The question here is which pressure sets the volume per atom of Li2ZrMoO6 (R3) to 10.766 Å³, within 0.030 Å³, and we answer it with PBE calculations in VASP 6.6.1. The available settings are 0, 2.5, 5 and 7.5 GPa, and no others.

The search begins at 0 GPa, where the result is 11.043 Å³.

The current result is too high. It is known that pressure lowers the volume per atom. The search accordingly steps to 2.5 GPa, where the value becomes 10.781 Å³.

This is close enough to the target of 10.766 Å³, which ends the search after two runs.